Here we search for the biaxial strain in the (100) plane that gives La2ScAlO6 (C2/m) a volume per atom of 12.18 Å³, with a tolerance of 0.03 Å³, by running PBEsol calculations in SIESTA 5.4.2. Runs are available at -1.5, 0, +1.5 and +3 % and at no other settings.

A first calculation at +3 % yields 12.43 Å³.

Our current value is too high. Because stretching a crystal usually gives it more volume, the next run uses +1.5 %, and the result is 12.18 Å³. This lies within the tolerance, so we are done.